The volume per atom of Ga2AsP (P3m1) is to reach 21.556 Å³, within 0.060 Å³, by a suitable choice of pressure. Calculations with CHGNet 0.3.0 in the chgnet package find it. Only the settings 0, 1.5, 3 and 4.5 GPa can be used for runs.

Run 1, at 0 GPa, gives 22.053 Å³. The value is too high. We know that pressure lowers the volume per atom, so 1.5 GPa is the setting to try, and it yields 21.571 Å³. This lies within the tolerance, so the search ends after two runs.